We look for the share of Si replaced by Ge that gives SiC (zinc blende) a mean nearest-neighbour distance of 1.884 Å, to within 0.005 Å, using r2SCAN in VASP 6.6.1. We can run the calculations only at 0, 25, 50, 75 and 100 %.

Starting point 50 %. Result: 1.917 Å.

The result lies above the target. To find out which way to go, we run at 25 % and get 1.902 Å.

Still short of the target after a step in the right direction. A run further on, at 0 %, gives 1.886 Å.

The result falls within the tolerance, and the search ends.

All runs so far appear here in order:

```
share replaced (%)  mean nearest-neighbour distance (Å)
50                                                1.917
25                                                1.902
0                                                 1.886
```